## On the choice of biaxial strain in the (0001) plane for a specified in-plane stress in NbMoCN (P3m1)

We determine the biaxial strain in the (0001) plane for which the in-plane stress of NbMoCN (P3m1) comes to 12.385 GPa, within 1.000 GPa, by a sequence of calculations with PET-MAD-S 1.6 in UPET. At settings other than -2.4, -1.2, +1.2 and +2.4 %, no runs could be done.

The first run, at +1.2 %, gives 6.016 GPa. It is known that more stretching needs more tensile stress. With the current value too low, the search therefore moves to +2.4 %, where the result is 11.997 GPa. The result therefore agrees with the target of 12.385 GPa within the tolerance, and no further run is needed.